Searching crystals of space group Amm2 for a wanted maximum atomic spin moment

This entry follows a search through 15 crystals of space group Amm2 for a maximum atomic spin moment of 1.811 μB, within 0.090 μB. Each candidate is calculated in turn with PBE, using the unnamed plane-wave code. Here is the density of states near the Fermi level for each candidate, taken from earlier calculations.

| candidate | DOS within 0.2 eV of the Fermi level (states/eV per atom) |
|---|---|
| VMoO5 | 0.36 |
| Co3PtSi2Ge2 | 0.62 |
| Fe3CoCuPd | 0.70 |
| ZrTiFe2H2 | 0.77 |
| FeCo9 | 0.94 |
| Mg2ZnCuO4 | 0.47 |
| Zr3RuW2Si3 | 0.56 |
| VFeB2 | 0.55 |
| Mn3Co3Sn2 | 1.05 |
| NbMoO5 | 0.26 |
| Co9Pd | 0.87 |
| Co9Cu | 0.79 |
| BaSrRu2O6 | 0.60 |
| Co9Rh | 0.89 |
| NaLaNi2O4 | 0.35 |

In earlier results for crystals of space group Amm2, the ones with a higher density of states near the Fermi level have mostly had a larger maximum atomic spin moment too. We use this to pick the next candidate.

First up is BaSrRu2O6. Its maximum atomic spin moment comes out at 0.258 μB.

The result is below the target, so the next candidate should have a higher density of states near the Fermi level. Mn3Co3Sn2, with 1.05 states/eV per atom, comes out at 2.485 μB.

Going by a linear estimate through the last two results, the target needs a density of states near the Fermi level of about 0.91 states/eV per atom. Next is Co9Rh, closest at 0.89 states/eV per atom, which gives 1.769 μB.

So this is the crystal we were looking for.